We seek the biaxial strain in the (0001) plane that brings the strain normal to the plane of CoCu5Sn6 (R-3) to 1.33 %. The tolerance is 0.20 %. Calculations use PBE in GPAW 26.7.0. Calculations are available only at -3, -1.5, +1.5 and +3 %.

The first run, at +1.5 %, gives -1.16 %. So far the value is too low. The next setting is -3 %, chosen because a crystal that is stretched in a plane usually gets thinner across it. It gives 2.66 %.

A straight line through the last two runs reaches the target at about -1.4 %. The nearest available setting is -1.5 %. It gives 1.29 %. This value is close enough to 1.33 %. The search is complete after three runs.